Here the question is which of 12 crystals that contain platinum reaches a density of 15.1 g/cm³ within 0.3 g/cm³, answered by calculating one candidate at a time with PBEsol in VASP. The mean atomic mass is already known for every candidate and is listed below.

\begin{tabular}{lrr}
\hline
candidate & structure & mean atomic mass (u) \\
\hline
Al4Ni3Pt & Cmmm & 60 \\
Al3Pt5 & Pbam & 132 \\
Fe2CoCu3Pt2 & Pmm2 & 94 \\
TiCu2Pt & F-43m & 93 \\
Y3ScPt4Sb4 & P-43m & 132 \\
ZrPt8 & I4/mmm & 184 \\
NiPtRu6 & P-6m2 & 108 \\
MnAlFePt & F-43m & 83 \\
Pt3Ir5Si4 & P3m1 & 138 \\
MnFeCoPt & Pmm2 & 91 \\
Pt4B3 & C2/c & 116 \\
CaHfPt10 & P6/mmm & 181 \\
\hline
\end{tabular}

Among crystals that contain platinum, a higher mean atomic mass has mostly gone with a higher density in earlier results, and the choice of candidates follows this trend.

Calculation starts with MnAlFePt, which gives 10.9 g/cm³. Since the value falls short, a candidate with a higher mean atomic mass comes next. That is Al3Pt5 (132 u), which gives 15.2 g/cm³. Hence this crystal is the one being looked for, and no further candidates need to be examined.